# Which of the crystals that contain sulfur has the effective electron mass we want

Which of these 8 crystals that contain sulfur has an effective electron mass of 0.254 mₑ, within 0.010 mₑ? We find out by running MVS in VASP on one candidate at a time. We don't relax the structures in these runs. That step uses HSE06, a different method, and happens first. We know the band gap of every candidate from earlier calculations. The table shows them.

```
candidate    structure  band gap (eV)
Zn2SeS           P-4m2            2.9
GeSnS4             I-4            3.3
Al2CuAuS4          I-4            2.2
Ag3Te2C3SN3         Cm            2.7
Be4SO3            Imma            5.1
Ag2HgSiTe3S         Cm            1.4
AlAuS2           I-42d            1.9
Be8S7O            Imm2            3.5
```

For crystals that contain sulfur, earlier results tell us something useful: when the band gap is larger, the effective electron mass is mostly larger too. So we let the band gap steer the search.

Our first calculation, for Be4SO3, gives an effective electron mass of 0.547 mₑ.

Too high. We move to a smaller band gap and take GeSnS4, whose band gap is 3.3 eV. It gives 0.513 mₑ.

The result is above the target, so we go for a smaller band gap. With AlAuS2, at 1.9 eV, we get 0.236 mₑ.

We take a linear estimate through the last two results: a band gap of about 2.0 eV. The best match left is Al2CuAuS4, at 2.2 eV, which gives 0.247 mₑ.

That is the one we want, so we stop the search after four runs.